The aim is to find the strain along [001] under uniaxial stress at which Si3Sn3N8 (Pm) has a minimum direct gap of 1.75 eV, to within 0.01 eV. Each trial setting is calculated with PBEsol+D3(BJ) using SIESTA 5.4.2. Before these calculations, all structures were relaxed with a different method, HSE06. Runs are available at -1.6, -0.8, 0, +0.8 and +1.6 % and at no other settings.

The first run, at 0 %, gives 1.78 eV.

The value lies above the target. One point does not show the direction of change, so we try +0.8 % next and get 1.73 eV.

The search ends without a match. The target of 1.75 eV falls between the results of 0 % and +0.8 %, which are adjacent among the available settings, yet neither comes within the tolerance. Of the two, +0.8 % is closer, at 1.73 eV, and linear interpolation puts the target near +0.48 %.